# Search over biaxial strain in the (001) plane for a target Poisson's ratio in SiGe (Pmma)

The question addressed here is what biaxial strain in the (001) plane gives SiGe (Pmma) a Poisson's ratio of 0.231, within 0.001. It is answered by a sequence of PBEsol calculations in Quantum ESPRESSO 7.5. Calculations are available only at the following settings: -1.5, -1, -0.5 and 0 %.

The initial setting is 0 %, and the corresponding result is 0.218. At the extreme setting used first, the value was too low. This leaves only the settings on one side to be tried. The run at -1 % gives 0.229. Since the value approached the target without reaching it, the next setting, -1.5 %, lies further in the same direction. The result is 0.234. No available setting meets the tolerance. The target of 0.231 lies between the results for the neighbouring settings -1.5 % and -1 %, but neither is close enough. The closer of the two is -1 %, with 0.229. Linear interpolation between the two results reaches the target at about -1.20 %.